# Tuning the volume per atom of B6AsN5 (Cm) by pressure

This section determines the pressure for which the volume per atom of B6AsN5 (Cm) is 6.971 Å³ within 0.010 Å³. All runs use GFN1-xTB in tblite. Runs are available at 0, 4, 8 and 12 GPa and at no intermediate or further settings.

The first calculation is done at 0 GPa and gives 7.152 Å³.

It is known that pressure lowers the volume per atom. With the current value too high, this points to 4 GPa as the next setting. The run gave 7.059 Å³.

A linear estimate from the last two results gives about 7.8 GPa. The closest setting that can be used is 8 GPa, and it gives 6.973 Å³.

This is sufficiently close to the target of 6.971 Å³, so the search ends after three runs.

The table below records each of the runs described above in the sequence in which they were carried out.

```
pressure (GPa)  volume per atom (Å³)
0                              7.152
4                              7.059
8                              6.973
```